The goal is to find the thickness of a film with (10-10) faces that gives InP (wurtzite) a minimum direct gap of 2.074 eV, within 0.040 eV. Calculations with r2SCAN in the unnamed plane-wave code are used for this. The calculations can only be done at 3.6, 7.1, 10.7 and 14.2 Å.

I started at 10.7 Å. This gives 1.376 eV. The first result is too low. It is not yet clear which way to go. To find out, a run at 14.2 Å follows. It gives 1.287 eV. The result got worse after the last step. So I went the other way, to 3.6 Å. There the result is 2.098 eV. This is within the tolerance. The search is complete.